Target density for GaP (zinc blende): search over biaxial strain in the (001) plane

Using UPET 0.3.1 with PET-OMAD-S, we vary the biaxial strain in the (001) plane for GaP (zinc blende) until its density comes to 4.159 g/cm³, within 0.007 g/cm³. Only the settings 0, +1.2, +2.4 and +3.6 % can be computed, and the search is restricted to them.

The first run, at +1.2 %, gives 4.110 g/cm³. The current result is too low, and stretching a crystal usually lowers its density. The search accordingly continues with 0 % and obtains 4.158 g/cm³. The result is close enough to 4.159 g/cm³, and no further runs are needed.